This search aimed to find the biaxial strain in the (0001) plane that brings the density of GaInSbP (P3m1) to 5.08 g/cm³, within 0.02 g/cm³. All runs used PBE in VASP. Calculations could be set up at -2.4, -1.2, 0, +1.2 and +2.4 % and at no other settings.

At 0 %, the first calculation gave 4.97 g/cm³. Because stretching a crystal usually lowers its density and the last result was too low, the next setting followed directly: -1.2 %. Its run gave 5.07 g/cm³. This was close enough to 5.08 g/cm³, which ended the search after two runs.